## Finding the share of As replaced by Sb that gives GaAs (zinc blende) its target mean nearest-neighbour distance

The question for GaAs (zinc blende) is at which share of As replaced by Sb its mean nearest-neighbour distance reaches 2.4842 Å, within 0.0100 Å. We answer it with PBEsol calculations in the unnamed plane-wave code. The choice is restricted to the settings we can actually run, which are 0, 25, 50, 75 and 100 %.

The first run, at 0 %, gives 2.4505 Å. Too low at the very first setting, which was already at the edge of the range. So the search can only continue on one side, and 25 % is the next stop. It returns 2.4885 Å.

That is inside the tolerance, so the search stops here after two runs. For the record, an interpolation between runs puts exactly 2.4842 Å at about 22.2 %.